Among 14 crystals of three elements, we look for a minimum direct gap of 4.096 eV with a tolerance of 0.100 eV. The minimum direct gap of each candidate is calculated with HSE06 in VASP, one at a time. Before these calculations, the structures had been relaxed with r2SCAN, which is a different method. We already know the mean atomic mass of each candidate. These values are listed here.

```
candidate                  mean atomic mass (u)
TaTlPt (half-Heusler)                     193.5
NaIO4 (I4_1/a)                             35.6
YScN2 (C2/m)                               40.5
Si3GeO8 (Cmmm)                             23.7
YBiO3 (P-3m1)                              69.2
GaAlP2 (Pmn2_1)                            39.7
ZrGeO4 (P2_1/c)                            38.0
ScInN2 (P3m1)                              46.9
HfSnO4 (R-3m)                              60.2
HfPbO3 (cubic perovskite)                  86.7
HgCdSe2 (P3m1)                            117.7
HfNiGe (half-Heusler)                     103.3
CaAl2C2 (P-3m1)                            23.6
MgGeN2 (I-42d)                             31.2
```

For crystals of three elements, earlier results give a useful rule: when the mean atomic mass is higher, the minimum direct gap is mostly smaller. The choice below follows this rule.

The first candidate is ZrGeO4. Its minimum direct gap comes out as 4.317 eV.

The value exceeds the target, so a crystal with a higher mean atomic mass comes next. For ScInN2, with 46.9 u, the result is 1.786 eV.

The value is short of the target, so a crystal with a lower mean atomic mass comes next. For GaAlP2, with 39.7 u, the result is 2.319 eV.

No crystal was found. To see why the search stops, compare two facts. First, the results so far and the search rule require a mean atomic mass between 38.0 u and 39.7 u. Second, none of the candidates not yet tried lies in that range. The result nearest to the range was 4.317 eV, for ZrGeO4.